This section seeks the strain along [100] under uniaxial stress at which Ta2WGe6 (C222) attains a density of 11.605 g/cm³, to within 0.010 g/cm³, using MACE-MPA-0 as implemented in MACE. Calculations are available only at -4.5, -3, -1.5 and 0 %, so the answer can be given only in terms of these settings.

The first run, at 0 %, gives 11.398 g/cm³.

It is established that stretching a crystal usually lowers its density. As the value found up to this point is too low, the search continued at -3 %, where the calculation gave 11.599 g/cm³.

The target is met at -3 %, where the value comes to 11.599 g/cm³, and two runs were needed in all.